The question here is at which pressure the lattice parameter a of AgSbSe2 (P3m1) comes within 0.0090 Å of 4.6490 Å. I answered it with PBEsol calculations in GPAW. Calculations are possible at 0, 2, 4 and 6 GPa only, and at no other setting.

I started at 4 GPa, which gives 4.5892 Å. So far the value is too low. Since pressure usually shortens the lattice parameters, I moved to 2 GPa, which gives 4.6277 Å. Taking the last two runs and joining them by a straight line gives about 0.9 GPa for the target. Running 0 GPa, the closest available, gives 4.6747 Å. The search ends here without a match. 0 GPa and 2 GPa are neighbours among the available settings, and 4.6490 Å lies between their results. Neither result is within the tolerance. Of the two, 2 GPa comes closest with 4.6277 Å. A linear interpolation places the target at about 1.1 GPa.